Which of 10 crystals of space group R-3 has a density of 4.1 g/cm³, within 0.1 g/cm³? The density is calculated for one candidate at a time. The calculations use WC in SIESTA. The table lists the mean atomic mass of each candidate. These values are already known.

```
candidate	mean atomic mass (u)
MgCdC2O6	25.7
ZnSiO3	28.3
TaNbH2O6	37.2
La2MnCoO6	48.8
AlInSe3	75.7
ScInO3	41.6
Sn	118.7
Na2TaNbO6	41.6
AlInO3	38.0
TiZnO3	32.2
```

The choice is guided by earlier results. In crystals of space group R-3, the mean atomic mass and the density mostly rise together. A higher mean atomic mass points to a higher density. ZnSiO3 is calculated first. The result is 5.2 g/cm³. This lies above the target. A lower mean atomic mass should help. MgCdC2O6 is taken next, with a mean atomic mass of 25.7 u. The result is 4.1 g/cm³. That is close enough to 4.1 g/cm³. So this crystal is the answer. It took two runs.